**Screening crystals that contain aluminium for a target shear modulus**

Among 12 crystals that contain aluminium, I'm looking for one whose shear modulus comes to 38 GPa, within 3 GPa. Method: PET-OMAD-S in UPET 0.3.1, one candidate per run. We already have the formation energy for all candidates from earlier calculations:

```json
[
  {"candidate": "Ti4AlInN2", "structure": "P-6m2", "formation energy (eV/atom)": -1.2706},
  {"candidate": "Al2CS", "structure": "R-3m", "formation energy (eV/atom)": -0.4458},
  {"candidate": "AlGa3In2Sb6", "structure": "P31m", "formation energy (eV/atom)": -0.0918},
  {"candidate": "TiAlMoC", "structure": "P-6m2", "formation energy (eV/atom)": -0.5535},
  {"candidate": "AlTlPt4P3I3", "structure": "P3m1", "formation energy (eV/atom)": -0.2949},
  {"candidate": "AlInBiAs", "structure": "Pmm2", "formation energy (eV/atom)": -0.0622},
  {"candidate": "Al2In4SbP5", "structure": "Pm", "formation energy (eV/atom)": -0.2553},
  {"candidate": "Al3As2P", "structure": "I-4m2", "formation energy (eV/atom)": -0.4726},
  {"candidate": "Al2InBSb4", "structure": "P3m1", "formation energy (eV/atom)": 0.1811},
  {"candidate": "Al3As2N", "structure": "I-4m2", "formation energy (eV/atom)": -0.4970},
  {"candidate": "Zn3AlPt3Sn", "structure": "Amm2", "formation energy (eV/atom)": -0.4138},
  {"candidate": "Al5SbAs3P", "structure": "Cm", "formation energy (eV/atom)": -0.3775}
]
```

Past results on crystals that contain aluminium point one way. A higher formation energy usually comes with a lower shear modulus, and that helps decide what to try.

Al2In4SbP5 goes first and comes out at 30 GPa.

That's too low, so next is a crystal with a lower formation energy: Al5SbAs3P, at -0.3775 eV/atom. It gives 35 GPa.

This crystal fits the target of 38 GPa. The search ends here.